Which of 10 crystals that contain iridium has a density of states near the Fermi level of 0.366 states/eV per atom, within 0.020 states/eV per atom? We calculate the density of states near the Fermi level one candidate at a time with PBE in SIESTA 5.4.2. The structures had been relaxed beforehand with PBEsol.

Known values of mean atomic mass for all candidates:

| candidate | structure | mean atomic mass (u) |
|---|---|---|
| Al3CuPtIr | Pmmm | 89 |
| TaCo2Ir | P4/mmm | 123 |
| CoIr5Si2Ge | Pm | 128 |
| Ni3Ir2RuSi3 | Amm2 | 83 |
| ZrVIrSi2 | I-4m2 | 78 |
| AlCuIr | P3m1 | 94 |
| Ba2LaIrO6 | R-3 | 70 |
| Co2Ir2Si3Ge | Pm | 82 |
| Ti4FeCuIr2 | R-3m | 87 |
| Fe2CoPt2Ir3 | Pmm2 | 142 |

For crystals that contain iridium, earlier results mostly pair a higher mean atomic mass with a higher density of states near the Fermi level. Candidates are picked with this in mind.

1. The first candidate is Ni3Ir2RuSi3, with a density of states near the Fermi level of 0.508 states/eV per atom.
2. Too high. Moving to a lower mean atomic mass, we try Ba2LaIrO6 (70 u) and get 0.357 states/eV per atom.

Target met: Ba2LaIrO6 yields 0.357 states/eV per atom, using two runs in total.